To find which of 9 crystals that contain tin reaches a maximum zone-centre phonon frequency without LO shift of 581.3 cm⁻¹ within 30.0 cm⁻¹, the maximum zone-centre phonon frequency without LO shift is calculated for one candidate after another with PBE in the unnamed plane-wave code. Candidates and their bulk modulus, from prior calculations:

| candidate | bulk modulus (GPa) |
|---|---|
| Si2GeSnO8 (Cmmm) | 227.0 |
| HgSnCO (R3m) | 97.9 |
| Si7SnC8 (Pm) | 198.3 |
| La2NiSnO6 (P2_1/c) | 139.6 |
| Ce2SiSnO8 (I-4m2) | 139.0 |
| Si7Sn (Pm) | 78.1 |
| Cu2AgSn (P4/mmm) | 96.6 |
| Si5Sn2C (Cm) | 79.4 |
| Sn3Se2S (Immm) | 50.1 |

The choice follows a trend seen in earlier results for crystals that contain tin: where the bulk modulus is higher, the maximum zone-centre phonon frequency without LO shift is mostly higher.

Starting with Si5Sn2C gives a maximum zone-centre phonon frequency without LO shift of 546.1 cm⁻¹. The result falls short of the target. Next is a crystal with a higher bulk modulus, Cu2AgSn (96.6 GPa), which gives 164.7 cm⁻¹. Against expectation, Cu2AgSn moved the result away from the target. The bulk modulus is a rough guide only. Since the value is below the target, a candidate with a higher bulk modulus follows: Si7SnC8, at 198.3 GPa. Result: 895.7 cm⁻¹. Joining the last two results by a straight line, the target corresponds to a bulk modulus near 154.6 GPa. Next is La2NiSnO6, at 139.6 GPa, giving 574.9 cm⁻¹. This is the crystal sought, and the search ends.